The aim is to find, among 11 crystals that contain zinc, one with an effective electron mass of 0.06 mₑ, within 0.01 mₑ. Candidates are calculated one after another with PBE in VASP 6.6.1. Earlier calculations give the band gap for each candidate, as listed below.

| candidate | band gap (eV) |
|---|---|
| Mg5Zn3SeS7 (P3m1) | 1.957 |
| ZnPb2O3 (Immm) | 0.710 |
| Zn2Be2SeS3 (P3m1) | 2.058 |
| Mg2Zn2TeSeS2 (Pm) | 1.038 |
| SrMgZnN2 (P2/c) | 1.047 |
| ZnCd3TeSe2S (Pm) | 0.342 |
| Ca3ZnF8 (Cmmm) | 5.118 |
| RbKZn2F6 (Fm-3m) | 3.638 |
| MgZn6CdS8 (P-42m) | 1.952 |
| MnZnCd2S4 (Cm) | 0.757 |
| Zn2CdHgTe4 (Cm) | 0.304 |

The search relies on a trend seen in earlier results for crystals that contain zinc. Those with a larger band gap mostly have a larger effective electron mass.

The first candidate is SrMgZnN2. Its effective electron mass comes out as 0.15 mₑ. Since the value is too high, Zn2CdHgTe4 is chosen next for its smaller band gap, 0.304 eV. It gives 0.03 mₑ. The last two results, on a straight line, point to a band gap of about 0.490 eV. Among those left, ZnCd3TeSe2S is closest with 0.342 eV. Its result is 0.06 mₑ. This crystal meets the target, which ends the search after three runs.